Finding the pressure that gives Li2SbH2Cl (Pm) the wanted volume per atom

The question here is at which pressure the volume per atom of Li2SbH2Cl (Pm) reaches 15.42 Å³, within 0.30 Å³. We answer it with PBE calculations in VASP. Runs can only be done at the following settings: 0, 2.5, 5 and 7.5 GPa.

The first run, at 0 GPa, gives 19.07 Å³. Running 2.5 GPa next gives 15.59 Å³. The choice of side comes from the fact that pressure lowers the volume per atom, and the value before it was too high. With that, the result is inside the tolerance and no further runs are needed.